To find the biaxial strain in the (001) plane that gives Li5GaTeN2 (P4/mmm) a minimum optical phonon frequency of 79.37 cm⁻¹ (within 0.50 cm⁻¹), I ran a series of PBEsol calculations in Quantum ESPRESSO. The set of settings is fixed at -1, -0.5, 0, +0.5 and +1 %, and runs outside that set are not possible.

At −1 % the result is 85.50 cm⁻¹. At an end of the range, the first value was too high. There is nothing further out to try, so the search steps inward to −0.5 %, where the value is 83.57 cm⁻¹. Drawing a straight line through the last two points puts the target near +0.59 %. I used +0.5 %, the closest available setting, and got 79.12 cm⁻¹. That counts as a match for the target, and the search is finished after three runs.

Here are all the runs described above, in the order they were made:

| strain (%) | min. optical phonon at Γ (cm⁻¹) |
|---|---|
| −1 | 85.50 |
| −0.5 | 83.57 |
| 0.5 | 79.12 |